# Searching crystals of space group Fm-3m for a given band gap

One of 13 crystals of space group Fm-3m is to be found whose band gap is 3.79 eV, to within 0.10 eV. PBE+U calculations in SIESTA 5.4.2 treat one candidate at a time.

Known volumes per atom of the candidates, from earlier calculations:

```
candidate	volume per atom (Å³)
Cs2NaBiF6	19.8
Rb2NiF6	16.8
Ba2ZrTiO6	14.2
BaSrTi2O6	12.9
Cs2NaFeF6	17.0
K2TaSbO6	13.2
ZrZnF6	16.7
ZrNiF6	16.7
K2NiF6	14.9
Ti2SnPbO6	12.7
K2TaNbO6	13.0
K2TaBiO6	14.3
Sr2HfTiO6	13.3
```

The choice uses a trend from earlier results for crystals of space group Fm-3m: where the volume per atom is larger, the band gap is mostly larger.

First candidate: K2NiF6, with 2.21 eV.

The value falls short of the target, so the choice moves to a larger volume per atom. Rb2NiF6 (16.8 Å³) gives 2.29 eV.

Since the value is too low, the next candidate has a larger volume per atom: Cs2NaBiF6, with 19.8 Å³. Result: 5.02 eV.

The result is above the target. A smaller volume per atom is needed, so Cs2NaFeF6 (17.0 Å³) comes next and gives 3.78 eV.

This crystal meets the target 3.79 eV, and the search ends.